At what pressure does the mean nearest-neighbour distance of LaIn2SbO6 (P-3m1) reach 2.167 Å, within 0.001 Å? We answer this with PBEsol calculations in VASP. Runs are limited to 0, 1.5, 3 and 6 GPa, and no intermediate settings are available.

At 3 GPa, the starting point, the result is 2.153 Å.

Physically, pressure usually brings the atoms closer together. As the value so far is too low, the next run was made with 1.5 GPa, which yields 2.160 Å.

From the last two runs, a linear estimate puts the target at roughly 0.0 GPa. The run at 0 GPa, the nearest available setting, gives 2.167 Å.

The result is within the tolerance of the target value, so no further runs are needed.